## Searching among crystals of space group P4/mmm for a target maximum atomic spin moment

Which of 8 crystals of space group P4/mmm has a maximum atomic spin moment of 1.86 μB, within 0.07 μB? To answer this, candidates are calculated one after another with MS2 in VASP.

The table below lists the density of states near the Fermi level of every candidate, taken from earlier calculations.

| candidate | DOS within 0.2 eV of the Fermi level (states/eV per atom) |
|---|---|
| TaFePb2O6 | 0.127 |
| ZrVN2 | 0.279 |
| Ba2NbRuO6 | 0.204 |
| Co2AgIr | 0.683 |
| ZrCrN2 | 0.326 |
| AgRu | 0.975 |
| FePd | 0.605 |
| TaRuPb2O6 | 0.223 |

Earlier results for crystals of space group P4/mmm show that those with a higher density of states near the Fermi level mostly have a larger maximum atomic spin moment. This was used to guide the choice of the next candidate.

The first calculation, for ZrCrN2, gives 2.58 μB.

The result is above the target, so we choose a crystal with a lower density of states near the Fermi level, namely TaFePb2O6 (0.127 states/eV per atom). It gives 0.85 μB.

A linear estimate from the last two results points to a density of states near the Fermi level of about 0.243 states/eV per atom. The closest remaining candidate is TaRuPb2O6, with 0.223 states/eV per atom, which gives 0.76 μB.

Contrary to the rule of thumb, the result for TaRuPb2O6 is further from the target. This means the density of states near the Fermi level is not all that counts, and another candidate is needed. Since the value is too low, the next candidate is ZrVN2, with a higher density of states near the Fermi level of 0.279 states/eV per atom. Its result is 1.81 μB.

The result matches the target of 1.86 μB within the tolerance, so this crystal is the one sought.